### Tuning the shortest interatomic distance of Be (hcp) by shear strain ε_xz

We look for the shear strain ε_xz that brings the shortest interatomic distance of Be (hcp) to 2.192 Å, to within 0.001 Å, with PBEsol calculations run in the unnamed plane-wave code. Only 0, +0.29, +0.57, +0.86, +1.14, +1.43, +1.71 and +2 % are available as settings for the runs.

At +0.29 %, the first result is 2.199 Å.

Too high. With a single point the direction is unknown, so we try 0 %, which gives 2.205 Å.

From a straight line through the last two points, the target lies at about +0.63 %. At +0.57 %, the nearest available setting, the run gives 2.194 Å.

The target is still not reached after a step in the right direction, so the next run is at +1.14 %: 2.184 Å.

The next run, at +0.86 %, lies inside the bracket formed by +0.57 % and +1.14 %, which contains the target. It gives 2.189 Å.

Between the neighbouring settings +0.57 % and +0.86 % the result passes 2.192 Å, yet both miss the tolerance. The nearer is +0.57 % at 2.194 Å, and interpolating between them gives roughly +0.69 %.